### Finding the pressure that gives KZnF3 (cubic perovskite) a target volume per atom

At which pressure does the volume per atom of KZnF3 (cubic perovskite) reach 12.529 Å³, within 0.070 Å³? We answer this with r2SCAN calculations in VASP. Only 0, 3, 6 and 12 GPa can be chosen as settings for a run.

The starting run at 12 GPa comes out at 11.942 Å³.

The value so far is too low. Since pressure lowers the volume per atom, the next run uses 6 GPa, which gives 12.524 Å³. Since this lies within the tolerance, we stop here.